## Finding the pressure that gives LiAgSi2B2 (P-3m1) a set density

Task: find the pressure at which the density of LiAgSi2B2 (P-3m1) reaches 4.16 g/cm³ within 0.02 g/cm³, using MACE-MPA-0 calculations in MACE 0.3.16. The calculations can be run at 0, 1.5, 3, 4.5 and 6 GPa and at no other setting.

First, at 0 GPa, the result is 3.98 g/cm³. Pressure raises the density. With the value too low, the search moves to 1.5 GPa, which gives 4.07 g/cm³. The last two runs, joined by a straight line, point to about 3.0 GPa. At 3 GPa, the closest available, the result is 4.15 g/cm³. The target of 4.16 g/cm³ is met within the tolerance, and the search stops here.